The question is which of 9 crystals of two elements has a band gap equal to 1.01 eV to within 0.10 eV. Candidates are calculated one after another with PBEsol0, using VASP. The geometries are those obtained from an earlier relaxation with PBE.

Candidates and their known mean atomic mass:

| candidate | mean atomic mass (u) |
|---|---|
| GaSb (zinc blende) | 96 |
| InN (wurtzite) | 64 |
| Cu2O (Pn-3m) | 48 |
| K2Se (antifluorite) | 52 |
| TiO2 (Pnma) | 27 |
| Si7Sn (P-43m) | 39 |
| GaAs (zinc blende) | 72 |
| Si7Ge (P-43m) | 34 |
| TiO2 (I4_1/amd) | 27 |

The choice is guided by earlier results for crystals of two elements: in these, the band gap is mostly smaller where the mean atomic mass is higher.

For InN, the first crystal calculated, the band gap comes out as 1.17 eV. Since the value exceeds the target, the search moves to a higher mean atomic mass. GaAs, at 72 u, gives 1.50 eV. The outcome for GaAs does not follow the rule of thumb, so mean atomic mass cannot be the only relevant quantity. The search continues with the remaining candidates. To lower the result, GaSb is chosen, whose mean atomic mass is higher (96 u). Its value is 1.06 eV. The search is complete: the crystal sought has been identified after three runs.